**Crystals of four elements: selection by density**

A search was made among 12 crystals of four elements for a density of 8.87 g/cm³, within 0.30 g/cm³, with each candidate calculated in turn using r2SCAN in the unnamed code. The table below gives the known mean atomic mass of each candidate.

| candidate | mean atomic mass (u) |
|---|---|
| La4Zr3HfO14 (R-3m) | 56 |
| In2AgAu5O4 (Pm) | 116 |
| Hf2Ti2NbC5 (Imm2) | 61 |
| TiRuWC (P-6m2) | 86 |
| HfSnPb2O6 (P4/mmm) | 81 |
| TiTaIrMo (F-43m) | 129 |
| Zn2CdTe2Se (Cm) | 96 |
| Ti2VSi4Ge2 (C222) | 45 |
| HfMoPC (P3m1) | 79 |
| Si2SnCO8 (Cmmm) | 26 |
| MnCoNiW (Fmmm) | 89 |
| HfTi5W2C8 (C2/m) | 55 |

Earlier work on crystals of four elements had shown a general tendency for a higher mean atomic mass to accompany a higher density, and the search followed this tendency. For TiTaIrMo, the first candidate, the calculated density was 13.69 g/cm³. The value lay above the target, so the search moved to a lower mean atomic mass. For HfMoPC, with 79 u, the calculation gave 9.59 g/cm³. A straight line through the last two results put the target at a mean atomic mass of about 70 u. Of the candidates left, Hf2Ti2NbC5 came nearest, at 61 u, and it gave 8.87 g/cm³. The crystal was therefore the one sought, and the search concluded.